Finding the biaxial strain in the (001) plane that gives Zr3HfO8 (P-4m2) a target minimum direct gap

For Zr3HfO8 (P-4m2), we search for the biaxial strain in the (001) plane that gives a minimum direct gap of 6.19 eV within 0.02 eV, using HSE06@PBE in GPAW 26.7.0. We take the crystal structures from relaxations carried out with PBEsol. The data set contains runs at -2, -1, 0, +1 and +2 % only.

The first run, at +1 %, gives 6.09 eV.

The value lies below the target. A single run cannot tell the direction, so we try +2 % next and obtain 5.86 eV.

That step points the wrong way, so we try 0 %, on the other side, and obtain 6.19 eV.

That matches the target of 6.19 eV within the tolerance, and the search ends after three runs.